A crystal with a given effective electron mass among crystals that contain cadmium

Which of 8 crystals that contain cadmium has an effective electron mass of 0.14 mₑ, within 0.01 mₑ? The effective electron mass is calculated with PBE+D3 in CP2K, one candidate at a time. All calculations start from structures that had been relaxed with r2SCAN. From earlier calculations, the candidates have the following band gaps:

\begin{tabular}{lr}
\hline
candidate & band gap (eV) \\
\hline
Mg2ZnCd2HgTe6 (P1) & 0.898 \\
Cd2HF3 (Pn-3m) & 2.810 \\
Cd4H5F3 (P-43m) & 0.831 \\
Cd3SeS2 (R3) & 0.883 \\
Ga2CdSe4 (I-4) & 1.459 \\
Cd4Te3Se (I-42m) & 0.576 \\
CdSiGeSnO7 (P1) & 2.419 \\
CdSi2SnO7 (C2) & 2.899 \\
\hline
\end{tabular}

Among crystals that contain cadmium, a larger band gap mostly goes with a larger effective electron mass, as earlier results show. The search uses this to pick candidates.

The calculation for CdSiGeSnO7, the first candidate, gives 0.30 mₑ. The result is too high. With a smaller band gap of 1.459 eV, Ga2CdSe4 is next and gives 0.14 mₑ. That meets the tolerance. The search ends here after two runs.